The question addressed is at which biaxial strain in the (111) plane the minimum optical phonon frequency of SiC (zinc blende) comes to 765.69 cm⁻¹, within 3.00 cm⁻¹. It is answered with PBEsol calculations in VASP 6.6.1. Runs are restricted to -2, -1, +1 and +2 %.

A value of 745.29 cm⁻¹ results from the initial run at +2 %. The first run was made at one end of the available settings, and its value was too low. Only settings on one side remain, so +1 % was run next. It gave 766.03 cm⁻¹. With this, 765.69 cm⁻¹ is reached within the tolerance, and no further setting is tried.